The pressure required for a target band gap of ZrHfSnO6 (P3m1)

Calculations with PBE in VASP are used to find the pressure that brings the band gap of ZrHfSnO6 (P3m1) to 2.68 eV, within 0.02 eV. Calculations are available only at the following settings: 0, 2.5, 5 and 7.5 GPa.

A first run is made at 0 GPa. It gives 2.46 eV.

Since the first run sat at the edge of the available settings and fell short, the next run uses 5 GPa from the remaining side. The result is 2.68 eV. The target of 2.68 eV is thus met within the tolerance, and the search stops here.